Finding the strain along [100] under uniaxial stress at which Zr2TiSnS8 (P2/m) reaches a target volume per atom

The question: at which strain along [100] under uniaxial stress does the volume per atom of Zr2TiSnS8 (P2/m) reach 21.177 Å³, within 0.010 Å³? We answer it with PBE+D3(BJ) calculations in GPAW 26.7.0. Runs are possible only at -0.75, 0, +0.75 and +1.5 %.

The first run is at 0 %. It gives 21.000 Å³.

We try +0.75 % next, because the value is too low and stretching a crystal usually gives it more volume. The run gives 21.089 Å³.

From the last two runs, a linear estimate gives about +1.49 %. The closest setting we can use is +1.5 %. This gives 21.177 Å³.

That is close enough to 21.177 Å³. We stop here.